Screening crystals of three elements for a target maximum zone-centre phonon frequency without LO shift

The aim is to find which of 10 crystals of three elements has a maximum zone-centre phonon frequency without LO shift of 314 cm⁻¹, within 20 cm⁻¹. The maximum zone-centre phonon frequency without LO shift is calculated with r2SCAN in GPAW, one candidate at a time. For all candidates, the mean atomic mass is known beforehand:

```
candidate                 mean atomic mass (u)
CaBrCl (Cmmm)                            51.81
KNbH3 (cubic perovskite)                 27.01
LiAlAg2 (P4/mmm)                         62.42
Zn2SeS (P3m1)                            60.45
Lu3InC (Pm-3m)                          130.35
Si6GeSn (R3m)                            44.98
CaGa2As2 (R-3m)                          65.87
GaAlAs2 (P-3m1)                          61.64
AlBP2 (P-4m2)                            24.93
MgNiBi (half-Heusler)                    97.33
```

Among crystals of three elements, a higher mean atomic mass has mostly gone with a lower maximum zone-centre phonon frequency without LO shift in earlier results. The search uses this as a guide.

First, AlBP2 is calculated: 673 cm⁻¹. The result is too high. Next is Zn2SeS, whose mean atomic mass is higher (60.45 u), giving 305 cm⁻¹. This is within tolerance of the target, 314 cm⁻¹, so this crystal is the one sought. The search took two runs.